The question is which of 12 crystals that contain zinc has a mean nearest-neighbour distance of 2.666 Å, within 0.030 Å. We calculate the mean nearest-neighbour distance for one candidate at a time, with MACE-MPA-0 in MACE. Before the search, the mean atomic mass of each candidate is available. The values are these:

| candidate | structure | mean atomic mass (u) |
|---|---|---|
| TiZn2Ni | Heusler | 59.33 |
| ZnCoTe2 | P4/mmm | 94.88 |
| Mg3Zn4CdS8 | Pm | 43.96 |
| La2Zn17 | R-3m | 73.12 |
| ZnHg | R-3m | 132.99 |
| Zn2Cd2SeS3 | P3m1 | 66.34 |
| MnZn4Se5 | R3m | 71.13 |
| MgZnPb6Se8 | P2/m | 122.79 |
| Zn7Se3S4 | R3m | 58.77 |
| ZnCu2PbTe4 | Aem2 | 113.76 |
| ZnSn3O4 | P4/mmm | 60.69 |
| Mg2Zn5O7 | R3m | 34.82 |

Previous results for crystals that contain zinc suggest a rule we can use here: a higher mean atomic mass mostly comes with a larger mean nearest-neighbour distance. We pick candidates accordingly. Run 1: Zn7Se3S4, which gives 2.393 Å. The value falls short of the target. A candidate with a higher mean atomic mass is ZnCoTe2 (94.88 u), and its result is 2.760 Å. The result is above the target. We therefore choose a candidate with a lower mean atomic mass, namely MnZn4Se5 (71.13 u), and obtain 2.496 Å. Since we are below the target, we move to a higher mean atomic mass. La2Zn17, at 73.12 u, gives 2.669 Å. This crystal is therefore the one we were looking for, and the search ends after four runs.